We look for a crystal with a minimum direct gap of 0.42 eV, within 0.10 eV, among 11 crystals of three elements. Each candidate is calculated separately with revPBE, using SIESTA 5.4.2. Structural relaxation was carried out in advance with r2SCAN, and the values were calculated for those structures.

The mean atomic mass is already known for each candidate and is listed in the following table.

| candidate | mean atomic mass (u) |
|---|---|
| Zn2As2O7 (C2/m) | 36 |
| ScInO3 (R32) | 42 |
| Y4P2Te3 (P-43m) | 89 |
| TiNiO3 (R3c) | 31 |
| ZrNiO3 (R3c) | 40 |
| Y4As2Te3 (P-43m) | 99 |
| AlNO4 (P3_121) | 17 |
| LuNbO4 (P-4m2) | 55 |
| NbAlO4 (Pbcn) | 31 |
| ZrHf3O8 (P2/m) | 63 |
| HfTiS4 (Pc) | 59 |

Among crystals of three elements, a higher mean atomic mass has mostly gone together with a smaller minimum direct gap in earlier results, and the search uses this as a guide.

The search starts with TiNiO3. Its calculated minimum direct gap is 1.25 eV.

Since the last result is too high, ScInO3 is chosen next for its higher mean atomic mass of 42 u. The calculation gives 3.25 eV.

The result for ScInO3 went in the opposite direction to what the rule of thumb suggests, so the mean atomic mass is not the whole story. We go on with the search. To bring the value down toward the target, we move to a higher mean atomic mass with Y4P2Te3, whose mean atomic mass is 89 u. Its result is 0.36 eV.

The result falls within the tolerance, so this crystal is the one sought, found after three runs.